Exercise: search 13 films that contain oxygen for a surface energy of 0.972 J/m². The tolerance is 0.060 J/m². We calculate one candidate at a time with LDA in GPAW. We already know the mean nearest-neighbour distance for every candidate from earlier calculations. They are collected in the following table.

| candidate | crystal structure | film | mean nearest-neighbour distance (Å) |
|---|---|---|---|
| Hf3TiO8(001) | Immm | 10.0 Å | 1.96 |
| SiO2(001) | P4_12_12 | 8.6 Å | 1.59 |
| SiGeN2O(010) | Cc | 8.4 Å | 1.68 |
| V2Mn2O7(010) | C2/m | 12.8 Å | 1.77 |
| NbAlO4(010) | Cmmm | 9.7 Å | 1.88 |
| YTaO4(010) | P2/c | 16.1 Å | 1.94 |
| GeO2(100) | rutile | 4.4 Å | 1.82 |
| Ba2SnO4(001) | I4/mmm | 19.8 Å | 2.22 |
| MgSiO3(001) | Pnma | 4.8 Å | 1.76 |
| V2CO(11-20) | R-3m | 5.8 Å | 1.94 |
| CaO(001) | rock salt | 14.2 Å | 2.33 |
| CuBiSeO(100) | P4/nmm | 3.9 Å | 2.20 |
| SiSe2O6(010) | P2_1/c | 6.5 Å | 1.76 |

For films that contain oxygen, earlier results link the mean nearest-neighbour distance to the surface energy. A larger mean nearest-neighbour distance mostly comes with a lower surface energy. The search follows this trend. A first calculation for CuBiSeO(100) yields a surface energy of 0.582 J/m². We are below the target. We therefore move to a smaller mean nearest-neighbour distance. The candidate YTaO4(010) has 1.94 Å and gives 0.959 J/m². That is close enough to 0.972 J/m². This crystal is our answer.